This section searches 11 crystals of space group I4/mmm for one whose Fermi velocity equals 7.6 ×10⁵ m/s, allowing a deviation of 0.3 ×10⁵ m/s. Each candidate is calculated separately in FLEUR MaX-R8.1 with PBEsol+SOC. Structural relaxation had been carried out beforehand with PBEsol, and the resulting structures were used without further change.

The table below gives the mean atomic mass of the candidates, known before the search begins.

<table>
<tr><th>candidate</th><th>mean atomic mass (u)</th></tr>
<tr><td>TiMo2</td><td>80</td></tr>
<tr><td>Zr2Ag</td><td>97</td></tr>
<tr><td>LiAg3</td><td>83</td></tr>
<tr><td>NbPd3</td><td>103</td></tr>
<tr><td>NbAl3</td><td>43</td></tr>
<tr><td>NbNi3</td><td>67</td></tr>
<tr><td>TaMo2</td><td>124</td></tr>
<tr><td>WMo2</td><td>125</td></tr>
<tr><td>Pt2Si</td><td>139</td></tr>
<tr><td>TiW2</td><td>139</td></tr>
<tr><td>Sn</td><td>119</td></tr>
</table>

The choice of candidates draws on earlier results for crystals of space group I4/mmm, which indicate that a higher mean atomic mass mostly goes together with a higher Fermi velocity. As the first candidate, Pt2Si is calculated, yielding a Fermi velocity of 9.6 ×10⁵ m/s. The result is above the target, which points to a crystal with a lower mean atomic mass. For TaMo2, with a mean atomic mass of 124 u, the value obtained is 7.8 ×10⁵ m/s. As this value is within the tolerance of the target, the search is concluded, and this crystal is the one sought.